Among 11 crystals that contain strontium, the search looks for one whose elastic constant C12 comes to 15 GPa, give or take 3 GPa, calculating candidates one by one with PBE in Quantum ESPRESSO 7.5.

Earlier calculations already provide the formation energy of each candidate, listed in the table below.

| candidate | structure | formation energy (eV/atom) |
|---|---|---|
| SrSi2 | I4/mmm | 0.09 |
| SrTi2PbO6 | P4mm | −2.71 |
| SrGa2P2 | P6_3/mmc | −0.68 |
| SrLa2In | Heusler | −0.12 |
| Sr2CaMoO6 | Fm-3m | −2.63 |
| SrZn2N2 | P-3m1 | −0.27 |
| Sr6BiPN2 | Fm-3m | −0.83 |
| Sr2TiPbO6 | Fm-3m | −2.36 |
| SrZn2As2 | P-3m1 | −0.66 |
| SrNbO3 | cubic perovskite | −2.84 |
| Sr2N | R-3m | −0.56 |

Earlier results for crystals that contain strontium offer a useful guide: among them, a higher formation energy mostly goes with a lower elastic constant C12. That pattern shapes the choice of which candidate to try.

First in line is SrNbO3, with a calculated elastic constant C12 of 87 GPa. Being too high, the result points towards a higher formation energy, so SrSi2 is tried next. Its formation energy is 0.09 eV/atom, and it yields 17 GPa. This result is close enough to the target of 15 GPa, which makes this crystal the one sought.